The minimum direct gap of crystals that contain silicon: finding a match to a target

Which of 14 crystals that contain silicon has a minimum direct gap of 7.10 eV, within 0.20 eV? The minimum direct gap is calculated with HSE06@PBE in GPAW, one candidate at a time. Relaxation of the structures was done separately, with LDA. Known values of mean atomic mass for the candidates:

| candidate | structure | mean atomic mass (u) |
|---|---|---|
| Zn4Si3GeP8 | P-4 | 41.64 |
| HfSi3O8 | R3m | 32.56 |
| Si3Ge3N8 | C2 | 29.59 |
| SiO2 | P3_221 | 20.03 |
| Lu2Si3O9 | P6_3/mcm | 41.30 |
| ZrSi5N8 | Pm | 24.55 |
| SiGe5N8 | I-4 | 35.95 |
| SiGe2SnO8 | C2/m | 35.00 |
| Zr5SiN8 | I-4 | 42.59 |
| Si3SnO8 | R3m | 27.58 |
| Ag2SiTeO6 | R3 | 46.74 |
| La2Si3O9 | P6_3/m | 36.15 |
| SiGeO4 | P2_1 | 27.45 |
| SiS2O6 | P2_1/c | 20.91 |

In earlier results for crystals that contain silicon, mean atomic mass and minimum direct gap mostly move in opposite directions, a higher mean atomic mass coming with lower values of minimum direct gap. The next candidate is chosen accordingly.

The first candidate is HfSi3O8, with a minimum direct gap of 6.17 eV.

That is too low, so a crystal with a lower mean atomic mass comes next: Si3SnO8, with 27.58 u. It gives 5.23 eV.

Moving to Si3SnO8 took the result away from the target, so the mean atomic mass is only a rough guide. The search goes on. With the result too low, SiO2 came next because of its lower mean atomic mass (20.03 u). It gave 8.15 eV.

A straight line through the last two results puts the target at a mean atomic mass of about 22.74 u. Of the crystals left, ZrSi5N8 comes nearest (24.55 u), and it gives 4.21 eV.

Through the last two results, a straight line meets the target near a mean atomic mass of 21.23 u. SiS2O6, with 20.91 u, is closest of those left and gives 7.03 eV.

This is the crystal that was looked for, and the search ends.